GeO2 (rutile): biaxial strain in the (001) plane required for a given band gap

The biaxial strain in the (001) plane at which the band gap of GeO2 (rutile) equals 3.68 eV, to within 0.01 eV, is found by calculations in the unnamed plane-wave code with PBE0. The structures used here are those relaxed with PBE. Only the following settings are available for calculation: 0, +0.8, +1.6 and +2.4 %.

At +2.4 %, the first run yields 3.65 eV. The first run, made at the end of the available range, gave too low a value. This leaves the settings on one side only. Of these, +0.8 % is next, and it yields 3.74 eV. From the last two runs, a straight line puts the target near +1.87 %. Taking the closest setting, +1.6 %, gives 3.69 eV. The tolerance is met, so no further run is needed.